# Searching among crystals of space group Fm-3m for a target elastic constant C11

To find which of 10 crystals of space group Fm-3m reaches an elastic constant C11 of 38.4 GPa within 9.0 GPa, the candidates are calculated one by one with LDA in SIESTA. The table below lists the mean nearest-neighbour distance of each candidate, taken from earlier calculations.

```
candidate  mean nearest-neighbour distance (Å)
TiSnF6                                    1.92
Na3Bi                                     3.23
TiSnH6                                    1.86
K2InAgCl6                                 2.71
Li3As                                     2.61
Ba2CaMoO6                                 2.15
Ba2TiPbO6                                 2.15
TiSnBr6                                   2.52
TiSnCl6                                   2.37
Li3In                                     2.80
```

Earlier results for crystals of space group Fm-3m show that those with a larger mean nearest-neighbour distance mostly have a lower elastic constant C11. This guides the choice among the candidates. With K2InAgCl6 as the first candidate, the result is 71.6 GPa. Next comes Li3In, chosen for its larger mean nearest-neighbour distance of 2.80 Å because the last result was too high, and it yields 44.2 GPa. After two runs, Li3In is found to meet the target of 38.4 GPa with 44.2 GPa.